Selecting from crystals of two elements by longitudinal speed of sound

We now ask which of 12 crystals of two elements has a longitudinal speed of sound of 3.7 km/s, within 0.1 km/s, calculating the longitudinal speed of sound for one candidate at a time with PET-OMat-S in UPET 0.3.1.

To steer the search we use the mean atomic mass, which is already known for every candidate, as shown in the table below.

| candidate | mean atomic mass (u) |
|---|---|
| Ag3Pt (Cu3Au type) | 130 |
| SiGe3 (Cm) | 61 |
| CaPd2 (cubic Laves) | 84 |
| LaN (rock salt) | 76 |
| IrW (Pmma) | 188 |
| ZrH2 (I4/mmm) | 31 |
| Mn8N (Fm-3m) | 50 |
| HfSe2 (Pca2_1) | 112 |
| Fe3Ru (Cu3Au type) | 67 |
| FeP (I4/mmm) | 43 |
| HgTe (P3_221) | 164 |
| GaN (P6_3/mmc) | 42 |

Earlier results for crystals of two elements show that those with a higher mean atomic mass mostly have a lower longitudinal speed of sound, and this guides our choice among the candidates. The search opens with HfSe2, whose calculated longitudinal speed of sound is 3.9 km/s. This is too high, so a crystal with a higher mean atomic mass is chosen next: Ag3Pt, with a mean atomic mass of 130 u. It gives 3.7 km/s. That falls within the tolerance, so the search ends here with this crystal after two runs.